Among 13 point defects in crystals that contain niobium, one with a maximum gap near the Fermi level within 0.08 eV of 2.09 eV is sought. Calculations are performed with r2SCAN+rVV10 in the unnamed plane-wave code for a single candidate at a time.

Values of the distance to the site's neighbours from earlier calculations are listed below for all candidates.

```
candidate	crystal structure	defect	mean distance to neighbours (Å)
KLi4NbO5	P-1	Mo-doped, cell of 44 atoms	1.936
Nb2FePtSn2	I-42d	P-doped, cell of 24 atoms	2.772
Nb2O5	C2/c	Sb-doped, cell of 42 atoms	1.984
ScNbO4	P2/c	V-doped, cell of 48 atoms	1.919
NbGa2SbO8	Cm	Sn-doped, cell of 48 atoms	2.051
Sr2NbAlO6	Fm-3m	Ga-doped, cell of 40 atoms	1.948
TaNbO5	Pm	Cl-doped, cell of 28 atoms	2.439
LiNbO2	P6_3/mmc	Se-doped, cell of 32 atoms	2.377
KNbO3	Amm2	16.7% S	2.426
NbAlO4	Pbcn	Hg-doped, cell of 48 atoms	2.183
NbGaO4	C2/m	Pb-doped, cell of 36 atoms	2.267
NbInO4	P2/c	Ge-doped, cell of 24 atoms	2.008
LaNbO4	I4_1/a	Re-doped, cell of 48 atoms	1.853
```

Since earlier results for point defects in crystals that contain niobium show a smaller maximum gap near the Fermi level mostly where the distance to the site's neighbours is larger, the candidates are chosen with this in view.

1. For Ga-doped Sr2NbAlO6, the first candidate, the maximum gap near the Fermi level comes out as 3.57 eV.
2. This is too high, so a crystal with a larger distance to the site's neighbours is taken next. The choice is Cl-doped TaNbO5, with a distance to the site's neighbours of 2.439 Å, and it gives 2.40 eV.
3. The value is above the target. A larger distance to the site's neighbours is therefore sought, and P-doped Nb2FePtSn2 (2.772 Å) is calculated next, giving 0.69 eV.

No untried candidate has a distance to the site's neighbours between 2.439 Å and 2.772 Å, which is the range indicated by the results so far and by the rule guiding the search. The search is therefore closed after three runs. The closest result was 2.40 eV, for Cl-doped TaNbO5.